At which pressure does the elastic constant C12 of C (diamond) equal 133.22 GPa, within 2.00 GPa? The question is answered by PBE calculations in Quantum ESPRESSO. The admissible settings for a run are limited to 0, 3, 6, 9 and 12 GPa.

The search begins at 0 GPa, where the result is 124.05 GPa.
The value from the first run was too low, and that run already used an extreme setting. So the search can only go one way. 6 GPa comes next and gives 141.39 GPa.
A straight line through the last two runs reaches the target at about 3.2 GPa. The nearest available setting, 3 GPa, gives 132.76 GPa.
This satisfies the tolerance. In total the search comprised three runs.